The question is which of 12 crystals of three elements reaches a band gap of 2.63 eV, give or take 0.10 eV. Each candidate gets its own PBE+rVV10L calculation in VASP 6.6.1. The atomic positions and cells were relaxed with PBE first.

We already have the mean atomic mass for every candidate, listed below.

\begin{tabular}{lrr}
\hline
candidate & structure & mean atomic mass (u) \\
\hline
Mn2PCl & P-6m2 & 44.1 \\
Mg6SeS5 & P3m1 & 32.1 \\
Au6TeC & P-6m2 & 165.2 \\
Zr3SnO8 & I-42m & 43.4 \\
TiPtGe & half-Heusler & 105.2 \\
ScAlO3 & R32 & 24.0 \\
Ge2N2O & Imm2 & 37.9 \\
TiNbRu2 & P4/mmm & 85.7 \\
Cd2SnTe3 & I4/mmm & 121.1 \\
GeSb2Te4 & I-4m2 & 118.1 \\
ScGaO3 & Cm & 32.5 \\
Al4CuRu & P4/nmm & 45.4 \\
\hline
\end{tabular}

Looking at earlier results for crystals of three elements, we see that a higher mean atomic mass usually comes with a smaller band gap. That tells us where to look.

First up is Ge2N2O: 2.33 eV. Since the result is below the target, we pick Mg6SeS5 with its lower mean atomic mass of 32.1 u. That gives 2.62 eV. This one meets the target of 2.63 eV within the tolerance, which makes it the crystal we were after.